# Among crystals of four elements, one with the right formation energy

Among 10 crystals of four elements, we look for one whose formation energy is -0.6596 eV/atom, give or take 0.1000 eV/atom, using optB88-vdW in SIESTA to calculate one candidate after another.

The following table lists the known mean atomic mass of each candidate.

\begin{tabular}{lr}
\hline
candidate & mean atomic mass (u) \\
\hline
LaYAl2O6 (P-3m1) & 37.8 \\
AlIn5As4P2 (Pmm2) & 80.2 \\
Sr2SiGeN4 (I-4) & 41.5 \\
Rb2Pt3Se2S2 (Cmmm) & 108.7 \\
Rb2KNaS6 (Cm) & 42.5 \\
TiVNiGe (Pmn2\_1) & 57.5 \\
LaScNb2O8 (Cm) & 41.5 \\
NbMoTeSe3 (P3m1) & 92.2 \\
Al2GaSb2As (P3m1) & 73.7 \\
ScGaIn2O6 (R3) & 44.0 \\
\hline
\end{tabular}

Among crystals of four elements, a higher mean atomic mass has mostly gone with a higher formation energy in earlier results, and the search uses this to pick candidates. For LaYAl2O6, the first candidate, the result is -3.4690 eV/atom. The result is too low. Aiming higher, we pick a candidate with a higher mean atomic mass, namely NbMoTeSe3 with 92.2 u, and obtain -0.6442 eV/atom. This is the crystal the search was looking for, found after two runs.